Finding a crystal with the wanted change in volume per atom among point defects in crystals that contain selenium

Which of 9 point defects in crystals that contain selenium has a change in volume per atom of 2.853 %, within 0.200 %? We calculate the change in volume per atom one candidate at a time with MACE-MPA-0 in MACE 0.3.16.

Below is the distance to the site's neighbours of each candidate, as found in earlier calculations.

```
candidate   crystal structure                      defect  mean distance to neighbours (Å)
MgZnSeS                  Pmm2   I-doped, cell of 32 atoms                           2.8706
Al2CuAsSe2              I-4m2  Br-doped, cell of 30 atoms                           2.8761
Sn2PbSe2S                P3m1                      25% Bi                           2.9501
LiGaSeS                Pmn2_1  Hg-doped, cell of 32 atoms                           2.6524
BaCu2Se2               I4/mmm  Cl-doped, cell of 25 atoms                           3.2233
Mg2ZnCdSe4              I-42m  As-doped, cell of 32 atoms                           2.5307
Y2MgSe4                spinel                      25% Hf                           2.7251
Ga4GeSb2Se              I-42m   S-doped, cell of 40 atoms                           2.5097
GaCd2CuSe4              I-42m  Zn-doped, cell of 32 atoms                           2.4904
```

For point defects in crystals that contain selenium, earlier calculations suggest that the distance to the site's neighbours and the change in volume per atom tend to rise together: a larger distance to the site's neighbours mostly means a larger change in volume per atom. That guides which candidate to try. Our first calculation is for I-doped MgZnSeS and gives 1.062 %. Below the target. Sn2PbSe2S with 25% Bi has a larger distance to the site's neighbours, 2.9501 Å, and gives 1.509 %. A straight line through the last two results puts the target at a distance to the site's neighbours of about 3.1891 Å. Of the candidates left, Cl-doped BaCu2Se2 comes nearest (3.2233 Å), and it gives 3.873 %. The search stops here without a match. Going by the results so far and the rule that guided the search, the crystal we are after should have a distance to the site's neighbours between 2.9501 Å and 3.2233 Å, but none of the candidates not yet tried falls in that range. The closest result came from Cl-doped BaCu2Se2, at 3.873 %. This took three runs in total.